This section determines the biaxial strain in the (001) plane that gives SiGeO4 (P2_1) a volume per atom of 16.324 Å³, within 0.080 Å³, from PBE calculations in Quantum ESPRESSO. The available settings are limited to -3, -1.5, 0, +1.5 and +3 %.

The first run, at 0 %, gives 16.102 Å³.

The current value is too low. Since stretching a crystal usually gives it more volume, the next run uses +3 % and gives 16.869 Å³.

The last two runs define a straight line that meets the target at about +0.9 %. We therefore calculate at +1.5 %, the nearest option, which gives 16.479 Å³.

Between 0 % and +1.5 %, two adjacent settings, the result passes the target of 16.324 Å³, but neither run lands within the tolerance. We report +1.5 % as the closest, with 16.479 Å³. Linear interpolation places the target at about +0.9 %.